The aim is to find the strain along a shortest lattice vector under uniaxial stress that brings the band gap of Bi2Te2S (single layer) to 0.77 eV with a tolerance of 0.01 eV. Calculations are carried out at the PBE level in CP2K 2026.2. The search is restricted to the discrete settings 0, +1.2, +2.4 and +3.6 %.

An initial run at 0 % yields 0.94 eV.

The starting setting lay at the end of the available range and produced a value that was too high. Only settings on one side are thus admissible, and +2.4 %, tested next, gives 0.84 eV.

From a linear estimate through the last two points, the target should lie at roughly +4.1 %. At +3.6 %, the closest available setting, we obtain 0.77 eV.

The target is reproduced within the tolerance, and the search terminates at this point.

A chronological summary of all runs discussed above is provided in the table that follows.

| strain (%) | band gap (eV) |
|---|---|
| 0 | 0.94 |
| 2.4 | 0.84 |
| 3.6 | 0.77 |